Finding a prescribed maximum zone-centre phonon frequency without LO shift within crystals that contain aluminium

Among 13 crystals that contain aluminium, we seek one with a maximum zone-centre phonon frequency without LO shift of 665.97 cm⁻¹ (within 10.00 cm⁻¹). Candidates are calculated singly, with r2SCAN+rVV10 in VASP 6.6.1, until one meets this.

The table below gives the mean atomic mass of each candidate, which is known in advance.

```
candidate          mean atomic mass (u)
AlPt (CsCl type)                    111
AlIr (CsCl type)                    110
AlP (wurtzite)                       29
AlGaBiP (Pmm2)                       84
AlS (R-3m)                           30
AlPbTe3 (P-31m)                     123
AlGaSbP (Pmm2)                       62
Al3SbAs2 (I-4m2)                     59
AlOs2Mo (Heusler)                   126
InAlSb2 (P-4m2)                      96
Al2PN (R3m)                          25
Al2SeS (P-6m2)                       41
AlNi (CsCl type)                     43
```

Since earlier results for crystals that contain aluminium show the maximum zone-centre phonon frequency without LO shift mostly to be lower when the mean atomic mass is higher, the candidates are chosen with this in mind.

The search begins with AlOs2Mo, for which the calculation gives 325.48 cm⁻¹. As the result lies below the target, the next choice is Al2PN, with a lower mean atomic mass of 25 u. It gives 664.33 cm⁻¹. This crystal meets the requirement, and the search is complete.